Which of 14 films that contain silicon has a work function of 5.092 eV, within 0.030 eV? We calculate the work function candidate by candidate with PBEsol in the unnamed code. The table below lists the mean nearest-neighbour distance of each candidate from earlier calculations.

```
candidate	crystal structure	film	mean nearest-neighbour distance (Å)
Si4C(010)	C2/m	3.5 Å	1.9219
SiGe3SnPb2C(010)	Amm2	8.3 Å	2.3746
La2SiC3(001)	–	13 Å, Si at the surface	1.8768
TiTaAlSi3(110)	–	8 Å, Al at the surface	2.5267
RuSi(110)	CsCl type	10.3 Å	2.4699
ThPt2Si2(100)	P4/nmm	4.3 Å	2.5303
Fe2Si(11-20)	P-3m1	3.9 Å	2.3910
IrRuSiGe(110)	P4mm	4.1 Å	2.5176
TiRu2Si(110)	–	15 Å, Si at the surface	2.5353
PdSi(100)	Pnma	8.3 Å	2.3989
MoSiGe(110)	I4mm	6.9 Å	2.5628
CoAuSi2(100)	Pmn2_1	7.0 Å	2.2700
NiPdSi(010)	Amm2	11.2 Å	2.3192
TiSi(010)	–	12 Å, Ti at the surface	2.6238
```

Among films that contain silicon, a larger mean nearest-neighbour distance has mostly gone together with a smaller work function in earlier results, and the search makes use of this.

The search opens with Si4C(010). Its work function is 4.603 eV. Too low. Next comes La2SiC3(001), with a smaller mean nearest-neighbour distance of 1.8768 Å. We obtain 5.088 eV. With its value inside the tolerance around the target of 5.092 eV, this crystal completes the search after two runs.